## Screening crystals of space group Cm by effective electron mass

PBEsol+D3(BJ) calculations in GPAW, one candidate at a time, are used to find which of 11 crystals of space group Cm has an effective electron mass of 0.052 mₑ to within 0.009 mₑ. Structures were relaxed beforehand with PBEsol. The candidates and their minimum direct gaps, as found in earlier calculations, are as follows.

| candidate | minimum direct gap (eV) |
|---|---|
| Ga5SbAs2P2 | 0.546 |
| Zn10TeSe8S | 0.950 |
| Ga5InAs3P3 | 0.693 |
| Cd10TeSe8S | 0.328 |
| Al3InSbAs3 | 0.853 |
| GaAlN2 | 2.979 |
| Al2In2BAs5 | 0.349 |
| Mg10TeSe8S | 1.737 |
| AlGa3O6 | 2.714 |
| Al2GaInO6 | 2.799 |
| Ga6SbAsP4 | 0.796 |

The choice of candidates follows a trend seen earlier for crystals of space group Cm. Those with a larger minimum direct gap mostly have a larger effective electron mass. Run 1, AlGa3O6: 0.271 mₑ. To bring the value down, Al2In2BAs5 is chosen for its smaller minimum direct gap (0.349 eV). Result: 0.087 mₑ. Too high. Cd10TeSe8S, whose minimum direct gap is 0.328 eV, is smaller in minimum direct gap and gives 0.050 mₑ. That is within the tolerance around the target of 0.052 mₑ, so this crystal is the answer. The search took three runs.